Among 11 films that contain phosphorus, we look for one with an electron affinity of 4.991 eV, to within 0.050 eV. Each candidate is calculated in turn with PBE, using Quantum ESPRESSO.

The following table lists the band gap for each candidate, taken from earlier calculations.

| candidate | crystal structure | film | band gap (eV) |
|---|---|---|---|
| Al3GaAs3P(11-20) | R3m | 6.0 Å | 0.4 |
| Al2In3P5(11-20) | R3m | 4.1 Å | 2.0 |
| AlGa2SbPN(010) | – | 7 Å, Sb at the surface | 1.5 |
| GaBPN(11-20) | R3m | 6.4 Å | 1.3 |
| VPO4(100) | I-4 | 5.2 Å | 0.7 |
| Al4Ga2As3P3(100) | – | 8 Å, P at the surface | 1.2 |
| In3SbP2(110) | – | 13 Å, Sb at the surface | 0.4 |
| Al2GaP3(11-20) | P3m1 | 3.9 Å | 2.1 |
| Al2GaB3P3N3(10-10) | P31m | 14.3 Å | 1.3 |
| Al3Ga3Sb3As2P(10-10) | P31m | 12.5 Å | 0.6 |
| YInP2(11-20) | R-3m | 4.0 Å | 1.1 |

We are guided by earlier results for films that contain phosphorus, in which those with a larger band gap mostly show a smaller electron affinity.

For Al2GaB3P3N3(10-10), the first candidate, the electron affinity is 3.571 eV.

That is too low, so we turn to a crystal with a smaller band gap: Al3GaAs3P(11-20), whose band gap is 0.4 eV. It gives 4.975 eV.

This is the crystal we were looking for, and the search ends here.